To find the pressure that gives SrAl2Si2 (P-3m1) a density of 2.90 g/cm³ within 0.01 g/cm³, I ran r2SCAN calculations in VASP 6.6.1. Settings other than 0, 1, 2 and 3 GPa cannot be run.

The first run, at 2 GPa, gives 2.99 g/cm³. The value so far is too high. Since pressure raises the density, the next run was 0 GPa, which gave 2.90 g/cm³. That is within the tolerance of the target, so the search ends here.